We look for a crystal with a surface energy of 3.1 J/m² within 0.1 J/m² among 10 films that contain tungsten. Each candidate gets its own PBEsol calculation in Quantum ESPRESSO.

Earlier calculations supply the mean nearest-neighbour distance for all candidates. We list them in the table below.

| candidate | crystal structure | film | mean nearest-neighbour distance (Å) |
|---|---|---|---|
| AgW3(010) | Cmmm | 4.4 Å | 2.5995 |
| RuWO5(010) | Amm2 | 7.8 Å | 1.8582 |
| WN(11-20) | WC type | 4.3 Å | 2.0919 |
| TaWMo(010) | Fmm2 | 11.3 Å | 2.7047 |
| Nb2W3(010) | Fmmm | 9.0 Å | 2.7103 |
| WO3(11-20) | P6/mmm | 8.6 Å | 1.9156 |
| WP2(110) | C2/m | 8.7 Å | 2.3652 |
| TiW(100) | Cmmm | 9.4 Å | 2.6458 |
| HfWO4(101) | P4/mmm | 11.5 Å | 2.0625 |
| TiNi4W(100) | C2/m | 7.7 Å | 2.4930 |

Earlier results on films that contain tungsten guide the search. In that group, crystals whose mean nearest-neighbour distance is larger mostly have a higher surface energy.

The first candidate is WP2(110), and its surface energy comes out as 1.6 J/m². Since the value is too low, we choose Nb2W3(010), with a larger mean nearest-neighbour distance of 2.7103 Å, and obtain 3.1 J/m². This meets the target 3.1 J/m², so this crystal is the one we look for. The search ends after two runs.